Among 13 crystals of three elements, a crystal with a minimum direct gap of 6.32 eV, within 0.10 eV, is sought. Calculations with r2SCAN+SOC in the unnamed plane-wave code are carried out for one candidate after another.

The following table lists the candidates together with their mean nearest-neighbour distance, taken from earlier calculations.

| candidate | mean nearest-neighbour distance (Å) |
|---|---|
| CaMoO4 (I4_1/a) | 1.89 |
| InAgSe2 (I-42d) | 2.62 |
| Ga3In2As5 (C2) | 2.49 |
| Cd2SnO4 (Pbam) | 2.13 |
| Ca3SiTe (P-6m2) | 3.11 |
| WTeO6 (P4/mmm) | 1.89 |
| Ga3Sb2As (Imm2) | 2.53 |
| PbTiO3 (P4mm) | 1.98 |
| Mg3SeS2 (Imm2) | 2.47 |
| Ga3AlN4 (P3m1) | 1.92 |
| Ti3SiC4 (P-43m) | 1.96 |
| LaTaO4 (Pbca) | 2.03 |
| HfSiO4 (I4_1/amd) | 1.71 |

A trend known from earlier results for crystals of three elements was used: a larger mean nearest-neighbour distance mostly goes with a smaller minimum direct gap.

For the first candidate, InAgSe2, a value of 0.36 eV is found. A crystal with a smaller mean nearest-neighbour distance is required, as the last value is too low. HfSiO4, whose mean nearest-neighbour distance is 1.71 Å, yields 6.36 eV. The target of 6.32 eV is matched within the tolerance by this crystal, and the search was closed after two runs.